**Density of Co5Si3Ge2 (P4/mmm) as a function of pressure**

For Co5Si3Ge2 (P4/mmm), we look for the pressure at which the density equals 7.75 g/cm³ within a tolerance of 0.02 g/cm³. The answer is found by running PET-OMat-S calculations in UPET 0.3.1 at several settings. The settings available for runs are 0, 2, 4, 6 and 8 GPa, and each run uses exactly one of them.

A first calculation at 0 GPa returns 7.55 g/cm³. The value so far was too low, and since pressure raises the density, the search moved to 2 GPa, which gave 7.64 g/cm³. From a straight line through the previous two points, the target should lie at about 4.4 GPa. The run at 4 GPa, the closest setting available, returns 7.72 g/cm³. Moving in the same direction as before, since the previous step fell short, the next run at 6 GPa yields 7.80 g/cm³. No available setting gives a result within the tolerance of the target. The two neighbouring settings 4 GPa and 6 GPa bracket 7.75 g/cm³, and the closer of them, 4 GPa, gives 7.72 g/cm³. A straight line between their results would reach the target at about 4.8 GPa.